The task: find the pressure at which BaGeO3 (cubic perovskite) has a density of 7.28 g/cm³, to within 0.01 g/cm³. Each run is a rigid-ion Morse calculation in LAMMPS 22 Jul 2025. The choice is limited to 0, 2, 4 and 8 GPa, the only settings at which runs can be made.

A first run at 0 GPa gives 7.13 g/cm³.

The current value is too low. Since pressure raises the density, we choose 4 GPa, and the result is 7.28 g/cm³. That is close enough to the target of 7.28 g/cm³, and we are done after two runs.